The strain along [010] under uniaxial stress is sought at which WMo3N4 (P2/m) has a density of 10.840 g/cm³, to within 0.005 g/cm³. The density is calculated with PET-OMat-S using UPET. Runs can be performed at -1, -0.5, 0, +0.5 and +1 %, and at no other setting.

A first calculation at +1 % gives 10.815 g/cm³. It is known that stretching a crystal usually lowers its density. As the value was too low, the search moved to 0 %, and the result was 10.864 g/cm³. Linear estimation from the last two runs places the target near +0.49 %. The closest available setting, +0.5 %, gives 10.841 g/cm³. This meets the target within the tolerance. In total, three runs were needed.

Table of all runs, listed in the order in which they were carried out:

| strain (%) | density (g/cm³) |
|---|---|
| 1 | 10.815 |
| 0 | 10.864 |
| 0.5 | 10.841 |